**Crystals that contain zinc: locating a crystal with a chosen Fermi velocity**

The goal is a Fermi velocity of 3.99 ×10⁵ m/s, within 0.40 ×10⁵ m/s. We test 10 crystals that contain zinc one by one, using WC in GPAW. The crystal structures were relaxed with PBEsol beforehand.

For each candidate, the known mean atomic mass is given below.

| candidate | mean atomic mass (u) |
|---|---|
| MnZn (CsCl type) | 60 |
| Zn2AsI (R-3m) | 83 |
| ZnHgTeS (P4/mmm) | 106 |
| MnZnTe2 (R-3m) | 94 |
| Zn2AgAu (Heusler) | 109 |
| MnZnTe2 (P-3m1) | 94 |
| TiZn3 (Fm-3m) | 61 |
| ZnCu (CsCl type) | 64 |
| Zn2Au (I4/mmm) | 109 |
| VZn3 (Cu3Au type) | 62 |

This trend holds for crystals that contain zinc in earlier results: a higher mean atomic mass mostly means a higher Fermi velocity. It guides the next choice.

The first candidate is TiZn3. Its Fermi velocity comes out at 3.56 ×10⁵ m/s. Since this is too low, a crystal with a higher mean atomic mass is taken next: ZnCu, with a mean atomic mass of 64 u, which gives 13.19 ×10⁵ m/s. This is too high, so a crystal with a lower mean atomic mass is next: VZn3, with 62 u. It gives 3.72 ×10⁵ m/s. This is the crystal sought. In total, three runs were made.